Among 10 crystals of space group R3c that contain selenium, a crystal is sought whose band gap is 0.602 eV, to within 0.070 eV. For this purpose the band gap is calculated candidate by candidate with PBE using VASP.

The formation energy of each candidate is known from earlier calculations and is listed in the table below.

```
candidate,formation energy (eV/atom)
AgSe3N,0.43
GaInSe3,-0.42
AlBiSe3,-0.51
AlInSe3,-0.60
LiNbSe3,-0.76
LaAlSe3,-1.27
TiCrSe3,-0.78
LaGaSe3,-1.16
ZnSiSe3,-0.24
Ag3BiSe3,-0.16
```

In earlier results for crystals of space group R3c that contain selenium, the band gap mostly falls as the formation energy rises, a higher formation energy going with a smaller band gap. This trend guides the selection.

The search begins with AgSe3N, and its band gap is found to be 0.000 eV.

Since the value falls short of the target, a candidate with a lower formation energy is chosen, namely Ag3BiSe3 (-0.16 eV/atom). The calculation yields 0.625 eV.

This crystal is therefore the one that was sought, and the search ends.